The task is to find the biaxial strain in the (100) plane at which ZrGePb2O6 (Amm2) has a mean nearest-neighbour distance of 1.984 Å, within 0.001 Å. Calculations with PET-MAD-S 1.6, run in UPET, provide the answer. The available runs cover -3.6, -2.4, -1.2 and 0 % and nothing in between.

A first run at 0 % returns 1.978 Å. The search began at one boundary of the settings, where the value proved too low. Moving to the only side left, it tries −2.4 % and finds 1.984 Å. This result falls inside the tolerance, and the search stops here.